I wanted to find the biaxial strain in the (11-20) plane at which YAlO3 (P6_3/mmc) had a volume per atom of 12.188 Å³, to within 0.030 Å³, and ran PET-OMat-S calculations in UPET to find it. Only the settings 0, +1.5, +3 and +4.5 % were available for runs, so I could not check anything in between.

The first run, at 0 %, gave 12.002 Å³. Since stretching a crystal usually gives it more volume and the current value was too low, the next run went to +1.5 %. That run gave 12.181 Å³. With that run inside the tolerance, the search was complete after two runs.